## MgZn2CdS4 (P3m1): minimum direct gap controlled by strain along [0001] under uniaxial stress

Target: a minimum direct gap of 1.54 eV ± 0.01 eV for MgZn2CdS4 (P3m1). Setting varied: strain along [0001] under uniaxial stress. Method: PBEsol, run in Quantum ESPRESSO 7.5. Only the settings -3, -1.5, 0, +1.5 and +3 % are available for runs.

Starting at 0 %, the result is 1.59 eV. The result exceeds the target. A second run, at +3 %, shows the direction and gives 1.45 eV.

Drawing a straight line through the last two results puts the target near +1.1 %. The run at +1.5 %, the nearest setting, gives 1.53 eV. This matches the target of 1.54 eV within the tolerance, so the search ends after three runs.